At which strain along [110] under uniaxial stress does the mean nearest-neighbour distance of Ge3N4 (I-43d) reach 1.8512 Å, to within 0.0006 Å? Calculations with PBEsol in Quantum ESPRESSO are used to find out. Only the settings -2.4, -1.2, 0, +1.2 and +2.4 % are available for calculation.

The first run, at 0 %, gives 1.8491 Å. The current value is too low. It is known that stretching a crystal usually moves its atoms apart, so the appropriate next step is +2.4 %, for which the value is 1.8516 Å. This is within the tolerance of the target, and the search is complete.